This search targets a density of states near the Fermi level of 0.476 states/eV per atom, within 0.010 states/eV per atom, among 11 crystals that contain tungsten. Each candidate is calculated separately with revPBE in GPAW. Prior relaxation of the structures used PBEsol.

For all candidates, the mean atomic mass is available beforehand:

| candidate | structure | mean atomic mass (u) |
|---|---|---|
| TaWSi4 | Cmmm | 79.5 |
| ZrVWC3 | P3m1 | 60.3 |
| NbWMo2 | P2/m | 117.2 |
| ZrW3Si4 | Pmm2 | 94.4 |
| AgW3 | Cmmm | 164.8 |
| WMoC | P3m1 | 97.3 |
| WMoSi | P3m1 | 102.6 |
| ZrHfWC3 | P3m1 | 81.6 |
| ZrNbWC3 | P3m1 | 67.3 |
| TiWSi2Ge2 | C2 | 72.2 |
| ZrTaWC3 | P3m1 | 82.0 |

For crystals that contain tungsten, a higher density of states near the Fermi level has mostly been found together with a higher mean atomic mass, and the selection relies on this.

We start with TiWSi2Ge2, which gives 0.404 states/eV per atom. The result falls short of the target. We turn to ZrTaWC3, whose mean atomic mass is higher at 82.0 u, and obtain 0.344 states/eV per atom. The result for ZrTaWC3 moved away from the target, against the rule of thumb, so mean atomic mass does not account for everything. Since the value lies below the target, we choose WMoSi, a crystal with a higher mean atomic mass (102.6 u). It returns 0.781 states/eV per atom. A straight line through the last two results puts the target at a mean atomic mass of about 88.2 u. Of the remaining candidates, ZrW3Si4 comes nearest (94.4 u) and gives 0.429 states/eV per atom. Drawing a straight line through the last two results suggests a mean atomic mass near 95.5 u. The nearest remaining candidate is WMoC (97.3 u), giving 0.470 states/eV per atom. After five runs, this crystal is identified as the one sought.